### Which of the crystals that contain indium has the wanted minimum direct gap

One at a time, 10 crystals that contain indium are calculated with vdW-DF-cx in SIESTA until one has a minimum direct gap of 1.2 eV, within 0.1 eV. Relaxation of the structures was done first, with PBEsol. The mean atomic mass of each candidate is already known and is listed below.

```
candidate,mean atomic mass (u)
Sc4GaInN6 (Cm),37.37
InAsO4 (P3_121),42.29
AlInCu2O4 (C2/m),41.61
GaIn3N4 (P6_3mc),58.78
ScIn2Cu3O6 (C2/m),46.77
Al4GaIn7N12 (P3m1),47.89
AlGa2In3N6 (P31m),49.58
Al2GaInO6 (Cm),33.45
Al2GaInS6 (Cm),43.09
Sc4InBN6 (Cm),32.46
```

Earlier results for crystals that contain indium show that those with a higher mean atomic mass mostly have a smaller minimum direct gap. This guides the choice here, though the rule is drawn from crystals that contain indium only.

1. First candidate: Al4GaIn7N12. It gives 0.6 eV.
2. The result falls short. Choosing a lower mean atomic mass leads to InAsO4 (42.29 u), which gives 2.4 eV.
3. A straight line through the two latest results meets the target at a mean atomic mass of about 46.02 u. ScIn2Cu3O6 (46.77 u) is the nearest still untried, and it gives 1.2 eV.

Having found the crystal that meets the target, the search stops after three runs.